The target is a density of states near the Fermi level of 1.347 states/eV per atom ± 0.005 states/eV per atom for TiPd (Pmma). The required biaxial strain in the (100) plane is found from BEEF-vdW runs in VASP 6.6.1. The accessible settings are restricted to -1.2, 0, +1.2 and +2.4 %.

At 0 %, the result is 1.319 states/eV per atom. This is too low, and one run does not show the direction, so a second run follows at +1.2 %. It gives 1.350 states/eV per atom. This is within tolerance of the target, and no further runs are needed. Between the runs, interpolation gives about +1.08 % for exactly 1.347 states/eV per atom.